**Finding the pressure that gives CdGeO3 (R-3c) a chosen minimum direct gap**

This part searches for a value of the pressure that brings the minimum direct gap of CdGeO3 (R-3c) to 2.58 eV. Results within 0.04 eV count as a match. The method is rSCAN, and the program is VASP 6.6.1. We were limited to runs at 0, 5, 10 and 20 GPa.

At 0 GPa, the first run gives 1.75 eV. The first result, taken at the outermost setting, was under the target. The search can only move one way from there, so 10 GPa followed, giving 2.21 eV. A straight line through the last two runs reaches the target at about 18.0 GPa. The nearest available setting is 20 GPa. It gives 2.61 eV. This result is within the tolerance of the target. The search ends here.

All runs are collected in the following table. They appear in the order in which they were done.

```
pressure (GPa)	minimum direct gap (eV)
0	1.75
10	2.21
20	2.61
```